The density of YSc2In2N5 (Immm) depends on the biaxial strain in the (001) plane, and PBE runs in the unnamed plane-wave code are used to find where it reaches 6.06 g/cm³, within 0.01 g/cm³. The set of permitted settings is limited to -0.8, 0, +0.8 and +1.6 %.

At 0 %, the first run yields 6.21 g/cm³. The result is too high, and because stretching a crystal usually lowers its density, the search moves to +1.6 %. This run gives 6.06 g/cm³. The result matches the target 6.06 g/cm³ within the tolerance, so no further runs are needed.